Among 10 crystals of three elements, a crystal with a mean nearest-neighbour distance of 2.7654 Å (tolerance 0.0400 Å) is sought. Each candidate is calculated separately with PET-MAD-S 1.6 in UPET. Candidates and their known mean atomic mass:

| candidate | mean atomic mass (u) |
|---|---|
| W2MoN3 (P-6m2) | 84.3 |
| Ti2TaW (Heusler) | 115.1 |
| Al3InSb4 (P-4m2) | 85.4 |
| Mg2Cd3Te5 (R3m) | 102.4 |
| Ta2GeSn (P-6m2) | 138.3 |
| ZrPbH3 (Cmcm) | 60.3 |
| Pb2SeS (Pmm2) | 131.4 |
| TaNbMo4 (Cmmm) | 109.6 |
| GaIn3N4 (P3m1) | 58.8 |
| BaSrPb6 (Fm-3m) | 183.5 |

Earlier results for crystals of three elements show that those with a higher mean atomic mass mostly have a larger mean nearest-neighbour distance. This guides the choice of candidates.

The search begins with W2MoN3, which gives 2.1670 Å. Since the value falls short of the target, the search moves to a higher mean atomic mass. Pb2SeS, at 131.4 u, gives 2.9828 Å. A straight line through the last two results puts the target at a mean atomic mass of about 118.8 u. Of the remaining candidates, Ti2TaW (115.1 u) comes nearest. It gives 2.7878 Å. The search is complete: the crystal sought has been identified after three runs.